At which share of Mg replaced by Ca does the density of Mg4CdO5 (Immm) reach 4.520 g/cm³, within 0.020 g/cm³? Calculations with PBEsol in VASP can answer this. Runs were possible at a fixed set of settings only. These were 0, 25, 50, 75 and 100 %.

A first calculation at 75 % gives 4.413 g/cm³. That is too low. One run does not show which way to go, so we try 25 %. It gives 4.563 g/cm³. A linear estimate from the last two results points to about 39 %. We run the closest setting, 50 %, and get 4.513 g/cm³. The value is within the tolerance. No further runs are needed.

The following table gathers the runs described above, in the order they were done.

\begin{tabular}{lr}
\hline
share replaced (\%) & density (g/cm³) \\
\hline
75 & 4.413 \\
25 & 4.563 \\
50 & 4.513 \\
\hline
\end{tabular}